### Tuning the number of layers to reach a chosen band gap for HfSeS (P3m1)

We wanted to find the number of layers at which the band gap of HfSeS (P3m1) came to 0.658 eV, within 0.003 eV, and answered this with PBE calculations in CP2K. All crystal structures had been relaxed beforehand with PBE+D3(BJ). Runs could be carried out only at 1, 2, 3 and 4 layers, so the search was restricted to these settings.

Starting at 2 layers, we found 0.699 eV. Too high, but one run alone did not reveal which way to move. A run at 3 layers followed and gave 0.657 eV. The value was within the tolerance of the target, which ended the search.